# Lattice parameter a among crystals of space group P4/mmm that contain silicon

Among 8 crystals of space group P4/mmm that contain silicon, a crystal with a lattice parameter a within 0.030 Å of 4.002 Å is sought. Each candidate is calculated in turn with WC, using Quantum ESPRESSO.

The following table lists the mean atomic mass of each candidate, which is already available.

| candidate | mean atomic mass (u) |
|---|---|
| VRuSi2 | 52 |
| WMoSi4 | 65 |
| NbMoSi4 | 50 |
| TiMoSi4 | 43 |
| ZrRuSi2 | 62 |
| HfTaRu4Si4 | 88 |
| TiRuSi2 | 51 |
| ZrHfRu4Si4 | 79 |

For crystals of space group P4/mmm that contain silicon, earlier results indicate that the lattice parameter a is mostly larger where the mean atomic mass is higher. The choice of candidates follows this.

We start with ZrRuSi2, which gives 3.962 Å. This lies below the target. With its higher mean atomic mass of 65 u, WMoSi4 is calculated next and gives 3.209 Å. WMoSi4 does not follow the expected trend: its result moved away from the target. Other factors besides the mean atomic mass matter, and further candidates are calculated. Being below the target, this calls for a higher mean atomic mass. HfTaRu4Si4, at 88 u, gives 4.017 Å. This crystal meets the target of 4.002 Å within the tolerance, and the search stops.